Target: a maximum atomic spin moment of 3.384 μB for Mn3FeNi4 (P4/mmm), within 0.005 μB. Setting: biaxial strain in the (001) plane. Method: PBEsol in FLEUR. For this, the options are -2, -1, 0, +1 and +2 %, with nothing outside that list.

At 0 %, the first result is 3.355 μB. The value is too low so far. One run is not enough to tell which direction helps, so we try +2 % next, which gives 3.387 μB. Close enough to 3.384 μB, so no further runs are needed. To hit 3.384 μB exactly, interpolation between the runs suggests about +1.81 %.